Using GPAW 26.7.0 with HSE06@PBE, we search for the biaxial strain in the (10-10) plane giving Ba2PCl (R-3m) a band gap of 1.70 eV, within 0.01 eV. All crystal structures used here come from an earlier relaxation with PBEsol. We can run at -1.5, 0, +1.5 and +3 % only.

The first run, at 0 %, gives 1.82 eV. That is too high, and one run does not show which way to go, so a second run follows at −1.5 %. It gives 1.69 eV. That is close enough to the target of 1.70 eV, and the search stops here.